## A screen of crystals of three elements for a chosen longitudinal speed of sound

Among 10 crystals of three elements, we look for a longitudinal speed of sound of 2.142 km/s, give or take 0.100 km/s. The candidates are calculated one after another using PET-OMAD-S in UPET.

Here is the volume per atom of each candidate, as found in earlier calculations.

```json
[
  {"candidate": "CaPb3S4 (Pm-3m)", "volume per atom (Å³)": 25.0},
  {"candidate": "Pb4TeS3 (Pm-3m)", "volume per atom (Å³)": 28.0},
  {"candidate": "Si7PbC8 (R3m)", "volume per atom (Å³)": 11.2},
  {"candidate": "AlPO4 (I-4)", "volume per atom (Å³)": 15.8},
  {"candidate": "TaNbP2 (P-6m2)", "volume per atom (Å³)": 15.5},
  {"candidate": "Tl3SbSe3 (R3m)", "volume per atom (Å³)": 28.8},
  {"candidate": "HfPdSi (Pnma)", "volume per atom (Å³)": 15.8},
  {"candidate": "InAuSn2 (P4mm)", "volume per atom (Å³)": 23.3},
  {"candidate": "Ta4C3N (Pm-3m)", "volume per atom (Å³)": 10.8},
  {"candidate": "ScInNi2 (Heusler)", "volume per atom (Å³)": 14.8}
]
```

For crystals of three elements, earlier results suggest a simple guide: a larger volume per atom usually comes with a lower longitudinal speed of sound.

Our first calculation is for Ta4C3N, and it gives a longitudinal speed of sound of 5.872 km/s. With the result above the target, the next choice is InAuSn2, which has a larger volume per atom of 23.3 Å³. Its result is 2.652 km/s. From a straight line through the last two points, the target should sit at a volume per atom of about 25.3 Å³. CaPb3S4, at 25.0 Å³, is the closest one left and gives 3.740 km/s. With CaPb3S4, the result went the wrong way, so the volume per atom clearly is not the whole story. We keep searching. With the result above the target, the next choice is Tl3SbSe3, which has a larger volume per atom of 28.8 Å³. Its result is 2.090 km/s. This is close enough, so the search ends with this crystal after four runs.